The biaxial strain in the (001) plane at which the minimum direct gap of HgI2 (P4_2/nmc) reaches 1.419 eV within 0.005 eV is sought. It is determined by r2SCAN+rVV10 calculations with VASP. Prior to these calculations, the structures had been relaxed with PBE+D3(BJ). Runs are restricted to -2.4, -1.2, 0, +1.2 and +2.4 %, and no other settings can be used.

A first run is made at +1.2 %, giving 1.333 eV. The value is too low. To find which way to go, a run at 0 % is made, giving 1.373 eV. Linear estimation from the last two runs gives about −1.4 %. The run is made at −1.2 %, the closest available, with the result 1.406 eV. Continuing in the same direction, a run at −2.4 % gives 1.430 eV. The target of 1.419 eV is bracketed by the adjacent settings −2.4 % and −1.2 %, neither of which is close enough. The best available result is therefore 1.430 eV, from −2.4 %. A straight line between the two results reaches 1.419 eV at approximately −1.9 %.